**Finding the shear strain between [010] and [001] that gives Hf5Ti3N8 (C2/m) a chosen mean nearest-neighbour distance**

This search asks which shear strain between [010] and [001] gives Hf5Ti3N8 (C2/m) a mean nearest-neighbour distance of 2.161 Å, with a tolerance of 0.002 Å. The answer comes from a series of calculations with PBEsol in VASP. Only 0, +1.8, +3.6 and +5.4 % are available as settings for the runs, and any answer must be chosen from among them.

At +1.8 %, the starting point of the search, the result is 2.173 Å.

The value is above the target. Since one run does not show the direction, we try +5.4 % next and get 2.149 Å.

The last two runs define a straight line that crosses the target at around +3.6 %. At +3.6 %, the closest setting to that, the result is 2.161 Å.

The result lies within the tolerance, which means the search is finished. Reaching 2.161 Å took three runs.